Using UPET with PET-MAD-S 1.6, several runs were made to find the biaxial strain in the (001) plane at which InTlAsBr (Fmmm) has a mean nearest-neighbour distance of 2.850 Å, allowing a difference of 0.002 Å. It should be kept in mind that runs are possible only at -1.5, 0, +1.5 and +3 %.

The search starts at +3 %, where the result is 2.898 Å. At this stage the value is too high. Since stretching a crystal usually moves its atoms apart, the search moved to +1.5 %, and the calculation there gave 2.881 Å. The last two results suggest, using a straight line, that the target lies at about -1.2 %. The run at -1.5 %, the nearest available setting, gives 2.849 Å. With this value inside the tolerance, the search is finished.